The question here is which strain along [0001] under uniaxial stress brings the uniaxial stress of MnCo (WC type) to 12.0 GPa, with a tolerance of 1.0 GPa. The runs were done with PET-MAD-S 1.6 in UPET. We can run the calculations at -3, -1.5, +1.5 and +3 %, and at no other settings.

We start at −3 % and obtain −12.6 GPa. The current result is too low. We know that more stretching needs more tensile stress, so we move to −1.5 %, and the value there is −6.1 GPa. From the last two runs, a linear estimate places the target at about +2.7 %. At +3 %, the nearest available setting, we obtain 12.6 GPa. That is close enough to the target of 12.0 GPa, and the search stops.